The target is a strain normal to the plane of -0.30 % for SiC (P6_3mc), to within 0.03 %. The setting varied is biaxial strain in the (0001) plane, and each run uses LDA in Quantum ESPRESSO. Calculations are available only at the following settings: -1.5, -0.75, +0.75 and +1.5 %.

A first calculation at +0.75 % returns -0.16 %. So far the result is too high, and a crystal that is stretched in a plane usually gets thinner across it. The search therefore moves to +1.5 %, which gives -0.31 %. That result meets the target of -0.30 % within the tolerance, so no further runs are needed. For exactly -0.30 %, interpolating between runs gives a setting of about +1.450 %.